Looking for the biaxial strain in the (111) plane that puts the in-plane stress of AlN (rock salt) at -16.0 GPa to within 1.0 GPa, using MEAM calculations in LAMMPS. The available settings are limited to -2, -1, +1 and +2 %, and the answer must be sought among these.

The first run, at +2 %, gives 12.4 GPa. The value so far is too high. Since more stretching needs more tensile stress, the next run uses -1 %, which gives -7.5 GPa. A straight line through the last two runs hits the target at about -2.3 %. The nearest available setting is -2 %, which gives -16.1 GPa. That matches -16.0 GPa within the tolerance. Search finished.